I want the density of SiC (P6_3mc) to come to 3.109 g/cm³, within 0.010 g/cm³, and I search for the biaxial strain in the (11-20) plane that achieves this with PET-OMat-S calculations in UPET 0.3.1. I can only run the calculations at -2.4, -1.2, 0, +1.2 and +2.4 %, so the answer must be picked from these settings.

I begin with 0 %, which yields 3.175 g/cm³. With the value too high, I look at what we know: stretching a crystal usually lowers its density. This points me to +2.4 %, and that run gives 3.047 g/cm³.

Drawing a straight line through the last two results, I expect the target near +1.2 %. I run the closest available setting, +1.2 %, and get 3.111 g/cm³. That is close enough to 3.109 g/cm³, and the search ends.

All runs from this section appear in the table below, in the same order as I made them.

```
strain (%),density (g/cm³)
0,3.175
2.4,3.047
1.2,3.111
```